**Search among crystals of space group Cm for a specified band gap**

Which of 15 crystals of space group Cm has a band gap of 6.18 eV, to within 0.20 eV? Candidates are calculated one after another with r2SCAN0 in VASP 6.6.1. Relaxation of the crystal structures had been carried out beforehand with PBEsol. The table below gives the known mean atomic mass for every candidate.

\begin{tabular}{lr}
\hline
candidate & mean atomic mass (u) \\
\hline
In6AsP5 & 76.56 \\
Al3In2Sb2As3 & 77.89 \\
Al4InSb2As3 & 69.10 \\
MnHgS2 & 79.91 \\
Ga3In3AsP5 & 65.29 \\
MnCdS2 & 57.87 \\
Al5Sb2As3 & 60.32 \\
Sc2AlGaO6 & 28.26 \\
MnZnCd2Te4 & 106.94 \\
GaAl3N4 & 25.84 \\
Ge2TeS & 76.23 \\
Ga6AsP5 & 54.01 \\
MnCdTe2 & 105.64 \\
SiGeSnC3 & 42.58 \\
ScAl3N4 & 22.74 \\
\hline
\end{tabular}

In earlier results for crystals of space group Cm, those with a higher mean atomic mass have, for the most part, a smaller band gap. The selection of candidates takes this into account.

Calculated first, In6AsP5 gives a band gap of 2.28 eV. With the value too low, ScAl3N4 is chosen next for its lower mean atomic mass of 22.74 u. The calculation returns 6.14 eV. This crystal therefore meets the target of 6.18 eV within the tolerance and is the one sought.